**AlGa4P5 (Imm2): tuning the mean nearest-neighbour distance through the biaxial strain in the (010) plane**

The target is a mean nearest-neighbour distance of 2.3672 Å for AlGa4P5 (Imm2), with a tolerance of 0.0010 Å. The setting to be varied is the biaxial strain in the (010) plane. All runs use PBE in VASP. Calculations are available only at the following settings: -1.5, -1, -0.5 and 0 %.

We begin at 0 %. The result is 2.3816 Å.

So far the result is too high. It is known that stretching a crystal usually moves its atoms apart. The search therefore moves to −0.5 %. The value there is 2.3750 Å.

A straight line through the last two runs reaches the target at about −1.09 %. The nearest available setting is −1 %. It gives 2.3667 Å.

The target of 2.3672 Å is thus met. The search required three runs.